# Crystals that contain phosphorus: a search on effective electron mass

There are 14 crystals that contain phosphorus to choose from. We want one whose effective electron mass is 0.363 mₑ, to within 0.010 mₑ. The effective electron mass is calculated for each candidate in turn, with VASP 6.6.1 at the r2SCAN+D4 level.

The table below shows the minimum direct gap for each candidate. These values come from earlier calculations.

| candidate | minimum direct gap (eV) |
|---|---|
| BP (zinc blende) | 3.66 |
| P2O3 (Fd-3m) | 4.61 |
| BPO4 (I-4) | 8.57 |
| AlP (zinc blende) | 4.02 |
| Al5SbAs5P (Cm) | 1.00 |
| Al4PN3 (Cm) | 0.92 |
| Al2AsP (R3m) | 2.61 |
| B2SbP (R3m) | 1.74 |
| AlInAsP (Pmm2) | 1.63 |
| AlGa3As3P (Amm2) | 1.45 |
| Al4As3P (Amm2) | 1.75 |
| Al2SbP (P3m1) | 0.73 |
| Al2Ga3P5 (R3m) | 2.29 |
| AlP (wurtzite) | 2.96 |

We pick candidates using earlier results for crystals that contain phosphorus. In that group, minimum direct gaps and effective electron masses mostly rise together.

For Al4As3P, the first candidate, we get 0.306 mₑ. Below target. The next choice is Al2Ga3P5, with a larger minimum direct gap of 2.29 eV. Its result is 0.360 mₑ. This crystal meets the target of 0.363 mₑ within the tolerance. We stop here, after two runs.